Finding the share of P replaced by Si that sets the lattice parameter a of B6AsP5 (Cm)

For B6AsP5 (Cm) we seek the share of P replaced by Si that brings its lattice parameter a to 10.70 Å, allowing a tolerance of 0.01 Å. The calculations are run with PBEsol in VASP. Only the settings 0, 6.67, 10 and 20 % can be computed. Intermediate values are not available.

At 6.67 % the calculation gives 10.72 Å. The value is above the target. One run alone does not show the direction to move in, so we try 20 % next and obtain 10.81 Å. This was a step in the wrong direction. A run at 0 %, on the other side, returns 10.70 Å. This is within the tolerance, so the search stops here.

The table that follows lists each run in turn, in the order in which it was made.

| share replaced (%) | a (Å) |
|---|---|
| 6.67 | 10.72 |
| 20 | 10.81 |
| 0 | 10.70 |